Finding a crystal with a set maximum zone-centre phonon frequency without LO shift among crystals of space group Imm2

Here the question was which of 10 crystals of space group Imm2 reaches a maximum zone-centre phonon frequency without LO shift of 662.8 cm⁻¹, to within 20.0 cm⁻¹. The candidates were done one after another with PBEsol in VASP 6.6.1. Here is the mean nearest-neighbour distance of each candidate, taken from earlier calculations:

```
candidate  mean nearest-neighbour distance (Å)
Al3P2N                                    2.07
Hg3Te2Se                                  2.72
LaScInN3                                  2.23
TaNbSb2                                   2.77
TaNbP2                                    2.51
LiNO2                                     1.50
AlIn2P2N                                  2.27
TaNbAs2                                   2.60
In3Sb2P                                   2.64
GaSb2P3                                   2.50
```

Earlier results for crystals of space group Imm2 show that those with a larger mean nearest-neighbour distance mostly have a lower maximum zone-centre phonon frequency without LO shift. That gives a sensible way to choose which candidate to try. Starting with AlIn2P2N, the calculated maximum zone-centre phonon frequency without LO shift is 460.3 cm⁻¹. Too low, so the next choice is a crystal whose mean nearest-neighbour distance is smaller. That is LaScInN3, at 2.23 Å, and it comes out at 491.4 cm⁻¹. Since the value falls short, the next candidate is Al3P2N, whose mean nearest-neighbour distance of 2.07 Å is smaller. The result is 655.4 cm⁻¹. This is close enough to the target of 662.8 cm⁻¹, so the search ends here, after three runs.